At which biaxial strain in the (001) plane does the Fermi velocity of Pt3Rh (Cu3Au type) reach 3.38 ×10⁵ m/s, within 0.01 ×10⁵ m/s? This is answered with PBEsol calculations in Elk. These values rest on structures relaxed earlier with r2SCAN. The available settings are -1.2, 0, +1.2 and +2.4 %. Runs at other values are not possible.

Run 1 is at +2.4 %. It gives 3.31 ×10⁵ m/s.

Next run: +1.2 %, which gives 3.38 ×10⁵ m/s. It was chosen because the first run used a setting at one end of the range and gave too low a value, so all remaining candidates lie on one side.

The result falls within the tolerance. No further runs are needed.